Determination of the strain along [001] under uniaxial stress at which Si2Ge (I-4m2) attains a specified volume per atom

For Si2Ge (I-4m2), the strain along [001] under uniaxial stress is to be found at which the volume per atom equals 21.491 Å³ within 0.020 Å³. Runs are made with PBE in VASP 6.6.1. No settings other than -2, -1, 0, +1 and +2 % are available for runs.

The first run, at 0 %, gives 21.394 Å³. The current value being too low, the next setting is taken on the side indicated by the fact that stretching a crystal usually gives it more volume. At +2 %, 21.611 Å³ is found. A straight line through the last two runs reaches the target at about +0.9 %. The nearest available setting, +1 %, gives 21.505 Å³. The target of 21.491 Å³ is thus reached within the tolerance, and the search ends here.